# A search over the biaxial strain in the (001) plane for a target strain normal to the plane of Co2PdPt (Pmmm)

Using VASP 6.6.1 at the PBEsol level, I search for the biaxial strain in the (001) plane that brings the strain normal to the plane of Co2PdPt (Pmmm) to -0.45 %, with a tolerance of 0.10 %. Calculations were feasible at -1.5, -0.75, +0.75 and +1.5 % and at no other setting.

A first calculation at -0.75 % results in 0.52 %.

At this point my result was too high. It is known that a crystal that is stretched in a plane usually gets thinner across it, so the next setting I chose was +1.5 %, and it yielded -0.90 %.

Following a straight line through the last two runs, the target should lie near +0.79 %. The nearest available setting, +0.75 %, gives -0.47 %.

The result agrees with -0.45 % within the tolerance, which concluded the search. In total I made three runs.